# A search over the biaxial strain in its plane for a target minimum direct gap in PtSeS (single layer)

For PtSeS (single layer), the task is to find the biaxial strain in its plane at which the minimum direct gap comes to 1.488 eV, give or take 0.008 eV. The runs were done with PBEsol in GPAW. Keep in mind that we can only run the calculations at -0.8, 0, +0.8 and +1.6 %, so the answer has to be one of those settings.

I started at 0 %, which gives 1.605 eV. That is too high, and one run alone does not tell which way to go, so the second run is at −0.8 %. It gives 1.649 eV. A linear estimate from the last two runs suggests +2.13 %. I ran the nearest available setting, +1.6 %, and got 1.493 eV. That is within the tolerance, so the search stops here.